# The minimum direct gap across crystals that contain indium and the search for a target value

Using LDA in GPAW, we calculate the minimum direct gap of 13 crystals that contain indium one by one until one reaches 0.677 eV within 0.040 eV. We take the crystal structures as relaxed with PBEsol and do not relax them again. We start from the mean atomic mass, which the table gives for each candidate.

```
candidate   structure  mean atomic mass (u)
GaInO3       P6_3/mmc                  46.5
Y2ScInN4         C2/m                  49.2
AlInAs2         P-4m2                  72.9
RbInTe2        I4/mcm                 113.9
Ga5In3N8           Pm                  50.3
InAlN2         Pmc2_1                  42.5
AlGaInP3         Imm2                  50.7
GaInO3            R3c                  46.5
AlIn2P3         I-4m2                  58.3
GaInCu2O4       P-3m1                  47.0
GaIn2P3         I-4m2                  65.4
YSc2InN4         P2/m                  43.7
Al2Ga5InN8      P-42m                  39.3
```

Earlier results for crystals that contain indium show that those with a higher mean atomic mass mostly have a smaller minimum direct gap. This guides the choice of candidates.

InAlN2 comes first and gives 1.381 eV. Since the value lies above the target, we choose a higher mean atomic mass and calculate AlInAs2 (72.9 u), which gives 0.509 eV. A linear estimate from the last two results suggests a mean atomic mass of about 67.0 u. Among those left, GaIn2P3 is nearest, at 65.4 u. Its result is 0.655 eV. This crystal meets 0.677 eV, and the search concludes.